**Targeting a prescribed density of HfZn2 (cubic Laves) via the biaxial strain in the (001) plane**

At which biaxial strain in the (001) plane does HfZn2 (cubic Laves) attain a density of 10.45 g/cm³ (tolerance 0.02 g/cm³)? This is addressed with PET-OMat-S calculations performed in UPET 0.3.1. Calculations are available only at the following settings: -0.8, 0, +0.8 and +1.6 %.

Starting at 0 %, the calculation returns 10.36 g/cm³.

The result so far is too low. Given that stretching a crystal usually lowers its density, -0.8 % is chosen next and yields 10.46 g/cm³.

This meets the target of 10.45 g/cm³ within tolerance, and the search stops.

By interpolation, the setting for a value of exactly 10.45 g/cm³ is approximately -0.720 %.